**Tuning the density of Al5As4P (R3m) by biaxial strain in the (0001) plane**

Runs with PET-OMAD-S in UPET search for the biaxial strain in the (0001) plane that brings the density of Al5As4P (R3m) to 3.40 g/cm³, within 0.01 g/cm³. At 0, +1, +2 and +3 % a run is possible, and at no other setting.

At 0 %, the first result is 3.45 g/cm³.

Because stretching a crystal usually lowers its density, a value that is too high calls for a move toward +1 %. There the result is 3.40 g/cm³.

This lies within the tolerance. Done in two runs.